We seek the strain along [010] under uniaxial stress that brings the mean nearest-neighbour distance of Al2InSbAs2 (Imm2) to 2.5283 Å, within 0.0008 Å, using PBEsol calculations in GPAW. Only the settings -0.8, 0, +0.8 and +1.6 % are available for calculation.

Run 1 (+1.6 %): 2.5339 Å. Result so far: too high. Known relation: stretching a crystal usually moves its atoms apart. Next setting accordingly: +0.8 %. Value: 2.5284 Å. This is within the tolerance, and the search ends.